Calculations with r2SCAN in GPAW 26.7.0, one candidate at a time, should find which of 8 crystals of three elements has a band gap of 1.85 eV within 0.10 eV. For each candidate, the formation energy is already known from earlier calculations:

| candidate | structure | formation energy (eV/atom) |
|---|---|---|
| AlAgS2 | I-42d | −0.93 |
| GeSnS4 | Cmmm | −0.19 |
| SrSn2As2 | R-3m | −0.63 |
| KNO3 | R3m | −1.05 |
| Hf3Si3N8 | R3 | −1.29 |
| Rb4GeO4 | P-1 | −1.76 |
| HfNi2Sn | Heusler | −0.48 |
| AlGa2Sb3 | Cm | −0.25 |

The choice follows a trend from earlier results for crystals of three elements: those with a higher formation energy mostly have a smaller band gap. The first candidate, KNO3, gives 3.56 eV. Too high, so we pick a crystal with a higher formation energy, namely GeSnS4 at −0.19 eV/atom. It yields 0.00 eV. A straight line through the last two results puts the target at a formation energy of about −0.64 eV/atom. Among the crystals left, SrSn2As2 comes nearest with −0.63 eV/atom, and it gives 0.00 eV. Too low, so we pick a crystal with a lower formation energy, namely AlAgS2 at −0.93 eV/atom. It yields 2.47 eV. The results collected so far and the rule behind the search point to a formation energy between −0.93 eV/atom and −0.63 eV/atom. The untried candidates do not reach into this window, so the search closes without a find. Of the crystals computed, AlAgS2 comes closest, with 2.47 eV.